We sought the biaxial strain in the (10-10) plane at which the density of FeAg (R-3m) reaches 9.18 g/cm³, within 0.01 g/cm³, using EAM calculations in LAMMPS. Runs can be carried out only at -0.8, 0, +0.8 and +1.6 %, with no intermediate settings.

Starting at 0 %, we obtain 9.11 g/cm³. So far the value is too low. It is known that stretching a crystal usually lowers its density, and the search therefore continues with −0.8 %, for which we obtain 9.18 g/cm³. With this result inside the tolerance, the search stops, having taken two runs in total.